Lattice parameter a of Al12CuAgIr2 (P3m1) as a function of pressure

At which pressure does the lattice parameter a of Al12CuAgIr2 (P3m1) reach 4.14 Å, to within 0.01 Å? Calculations with PET-MAD-S 1.6 in UPET answer this. No setting other than 0, 5, 10, 15 and 20 GPa can be run.

The first run, at 0 GPa, gives 4.30 Å.
So far the result is too high. It is known that pressure usually shortens the lattice parameters. The search therefore moves to 5 GPa, which gives 4.25 Å.
The last two runs, joined by a straight line, point to about 16.0 GPa. The run is made at 15 GPa, the nearest setting, and gives 4.17 Å.
On a linear estimate the target lies at about 18.8 GPa. The nearest setting that can be used is 20 GPa. It gives 4.14 Å.
This is close enough: 4.14 Å at 20 GPa. Four runs were needed.